The question was which of 11 crystals that contain selenium has an elastic constant C11 of 95.06 GPa, to within 3.00 GPa. I calculated the elastic constant C11 for one candidate at a time with CHGNet 0.3.0 in the chgnet package. From earlier calculations, the volume per atom of each candidate is as follows:

```
candidate,structure,volume per atom (Å³)
CdSe,zinc blende,29.87
Pb3Te2Se,P-3m1,33.67
HgCdSe2,P-4m2,30.33
Rb2Se,antifluorite,44.36
Ba2Fe2H2Se2O,I4/mmm,19.37
ZnSe,wurtzite,23.72
Mg2SeS,P-4m2,25.11
Sn3Te2Se,P-3m1,31.17
ZnCd3Se4,P-43m,28.18
Ba2Fe2Se2OF2,I4/mmm,20.07
MgSe,rock salt,20.77
```

I chose candidates with one trend in mind: in earlier results for crystals that contain selenium, those with a larger volume per atom tend to have a lower elastic constant C11.

1. The search began with Ba2Fe2Se2OF2, giving 79.87 GPa.
2. With the result too low, I turned to Ba2Fe2H2Se2O, which has a smaller volume per atom (19.37 Å³), and obtained 95.05 GPa.

So this is the crystal in question, and the search ended after two runs.